Here I look among 12 point defects in crystals that contain zirconium for one with a maximum gap near the Fermi level of 1.29 eV within 0.10 eV, calculating each candidate in turn with r2SCAN in VASP 6.6.1.

From earlier calculations, the candidates have the following distances to the site's neighbours.

\begin{tabular}{lrrr}
\hline
candidate & crystal structure & defect & mean distance to neighbours (Å) \\
\hline
Zr3Si3N8 & R3 & O-doped, cell of 28 atoms & 1.999 \\
BaZrO3 & cubic perovskite & As-doped, cell of 40 atoms & 2.484 \\
LiZrAlPd & F-43m & Ta-doped, cell of 32 atoms & 2.685 \\
ZrC & P6\_3mc & Ga-doped, cell of 36 atoms & 2.133 \\
ZrSeS & – & P-doped, sheet, cell of 36 atoms & 2.537 \\
Ba4Zr2HfTiO12 & I4mm & 8.33\% N & 2.163 \\
ZrO2 & P2\_1/c & 25\% Lu & 2.244 \\
ZrGeO4 & I4\_1/a & 25\% Si & 1.665 \\
ZrZnF6 & Fm-3m & 4.17\% O & 2.016 \\
Zr3Ni3Sb4 & I-43d & Pt-doped, cell of 40 atoms & 2.751 \\
Mg2Zr3O8 & P6\_3mc & Bi-doped, cell of 26 atoms & 2.231 \\
ZrSiC2 & P3m1 & Ga-doped, cell of 32 atoms & 2.109 \\
\hline
\end{tabular}

In earlier results for point defects in crystals that contain zirconium, the maximum gap near the Fermi level is mostly smaller when the distance to the site's neighbours is larger. This tells me which candidate to try.

I begin with P-doped ZrSeS and get a maximum gap near the Fermi level of 1.02 eV. The value is too low, so the next candidate is As-doped BaZrO3, with a smaller distance to the site's neighbours of 2.484 Å. It yields 1.30 eV. With this I have found the crystal for the target of 1.29 eV after two runs.